The task is to find one of 11 films that contain gallium whose ionisation energy is 4.8 eV, within 0.1 eV. The ionisation energy is obtained from calculations with PBE in GPAW, made for a single candidate at a time.

Previous calculations have already established the band gap of the candidates, and these values are listed here.

| candidate | crystal structure | film | band gap (eV) |
|---|---|---|---|
| LiGaS2(110) | I-42d | 4.0 Å | 3.114 |
| Ga3B2N5(110) | – | 8 Å, B at the surface | 1.006 |
| Al2GaP3(100) | I-4m2 | 3.9 Å | 2.179 |
| AlGa2N3(010) | Imm2 | 14.3 Å | 2.012 |
| Ga6AsP5(100) | C2 | 17.6 Å | 1.112 |
| Ga2TeS2(100) | I4_1md | 14.5 Å | 1.809 |
| GaInP2(11-20) | R3m | 6.1 Å | 0.658 |
| Al3Ga2InSb6(100) | C2 | 13.3 Å | 0.739 |
| GaIn2As3(11-20) | P3m1 | 8.6 Å | 0.951 |
| Ga2S3(010) | Cc | 9.8 Å | 1.808 |
| AlGaInAs3(100) | Imm2 | 8.3 Å | 1.052 |

Among films that contain gallium, a larger band gap has mostly gone together with a higher ionisation energy in earlier results. The search makes use of this tendency.

For the first candidate, Al2GaP3(100), the ionisation energy is found to be 5.9 eV. To bring the result down, a crystal with a smaller band gap is chosen, namely Al3Ga2InSb6(100) at 0.739 eV, and it yields 4.7 eV. This is the crystal that was sought, and the search ends here.